### On the biaxial strain in the (001) plane required for a given mean nearest-neighbour distance of Ni4Si3Ge (Pm)

This section seeks the biaxial strain in the (001) plane that brings the mean nearest-neighbour distance of Ni4Si3Ge (Pm) to 2.295 Å within 0.001 Å, using a series of PET-OMat-S calculations in UPET 0.3.1. The set of settings at which calculations were possible is limited to -1.5, 0, +1.5 and +3 %.

The first calculation, at 0 %, gives 2.305 Å.

The value obtained so far is too high. Since stretching a crystal usually moves its atoms apart, the next run uses -1.5 %, which gives 2.296 Å. Since this agrees with the target of 2.295 Å to within the tolerance, the search concludes after two runs.